Search among crystals that contain barium for a crystal with a specified formation energy

To identify a crystal with a formation energy of -1.7477 eV/atom (tolerance 0.1000 eV/atom) among 13 crystals that contain barium, PBE calculations were run in VASP 6.6.1 for one candidate at a time.

The volume per atom of each candidate, known from earlier calculations, is listed below.

| candidate | volume per atom (Å³) |
|---|---|
| Ba3HfPb2O9 (P4/mmm) | 15.9 |
| BaSrHfTiO6 (P4/nmm) | 13.6 |
| BaNiSn4 (Pnma) | 28.6 |
| Ba2CaMoO6 (Fm-3m) | 15.1 |
| Ba3SrIn4O10 (P1) | 17.3 |
| BaSrH4 (P4/mmm) | 19.1 |
| Ba4Ni5P5 (Cmcm) | 20.1 |
| Ba2Au3Sb3O8 (R32) | 16.7 |
| Ba2SeS3 (P1) | 31.0 |
| Ba3SrCa2Mo2O12 (P-4m2) | 14.9 |
| Ba2CaTi3O9 (Amm2) | 13.0 |
| Ba6Mg15Mn8 (Fm-3m) | 26.9 |
| BaCo4P12 (Im-3) | 14.4 |

Candidates were selected using the trend found earlier for crystals that contain barium: a larger volume per atom mostly came with a higher formation energy. A first calculation for Ba2Au3Sb3O8 yielded a formation energy of -1.0152 eV/atom. The result was too high, so a crystal with a smaller volume per atom was chosen next: BaSrHfTiO6, with a volume per atom of 13.6 Å³. It gave -3.2333 eV/atom. From the last two results, a straight line indicated a volume per atom of about 15.7 Å³. Of the crystals not yet calculated, Ba3HfPb2O9 (15.9 Å³) was closest and gave -2.2298 eV/atom. The search ended without a match. From the results obtained and the rule that guided the search, the volume per atom of the wanted crystal was expected to lie between 15.9 Å³ and 16.7 Å³, but none of the untried candidates fell in that range. The closest result was that of Ba3HfPb2O9, at -2.2298 eV/atom.